Among 11 crystals of space group Pmn2_1, a crystal with a volume per atom of 20.5 Å³ ± 0.6 Å³ is sought. Candidates are calculated one after another using VASP 6.6.1 at the PBE level.

The table below lists the candidates together with their mean atomic mass, which is available beforehand.

| candidate | mean atomic mass (u) |
|---|---|
| LiF2 | 14.98 |
| Al3InN4 | 31.47 |
| Be3CdTe4 | 81.23 |
| LiTmH4 | 29.98 |
| LuAl3N4 | 38.99 |
| GeSn2O3 | 59.67 |
| GaBSb2 | 81.01 |
| Ge4BC3 | 42.17 |
| Si4BN3 | 20.65 |
| Ti2SeS | 51.69 |
| BeCd3Te4 | 107.08 |

Earlier results for crystals of space group Pmn2_1 show that those with a higher mean atomic mass mostly have a larger volume per atom. This is used to guide the choice of candidates. Starting with LiTmH4, a value of 9.9 Å³ was obtained. As the last result is too low, GaBSb2, with a higher mean atomic mass (81.01 u), was calculated next and gave 23.6 Å³. Joining the last two results by a straight line, the target corresponds to a mean atomic mass of approximately 69.46 u. The calculation for GeSn2O3, the nearest remaining candidate at 59.67 u, gave 18.2 Å³. The range from 59.67 u to 81.01 u is indicated for the mean atomic mass of the wanted crystal by the results so far and by the rule used to guide the search. No untried candidate is found in that range, so the search is closed without a result. The closest value obtained was that of GeSn2O3, 18.2 Å³.